Which of 9 crystals of two elements has a band gap of 6.762 eV, to within 0.200 eV? We calculate the band gap with G0W0@HSE06 in VASP 6.6.1, one candidate at a time. The crystal structures had been relaxed beforehand with a different method, r2SCAN+D3(BJ). The mean atomic mass is already known for every candidate and is listed below.

| candidate | mean atomic mass (u) |
|---|---|
| SO2 (Aea2) | 21 |
| PtS2 (CdI2 type) | 86 |
| CS2 (rutile) | 25 |
| ZrS2 (CdI2 type) | 52 |
| SnSe2 (CdI2 type) | 92 |
| MoSe2 (P6_3/mmc) | 85 |
| Te2C (rutile) | 89 |
| Se2C (rutile) | 57 |
| SeO2 (Aea2) | 37 |

In earlier results for crystals of two elements, candidates with a higher mean atomic mass have mostly had a smaller band gap, which points the search in a useful direction. The search begins with PtS2, which gives 1.517 eV. Too low. The next candidate, SO2, has a lower mean atomic mass (21 u) and gives 6.895 eV. So this crystal is the answer, matching 6.762 eV closely enough.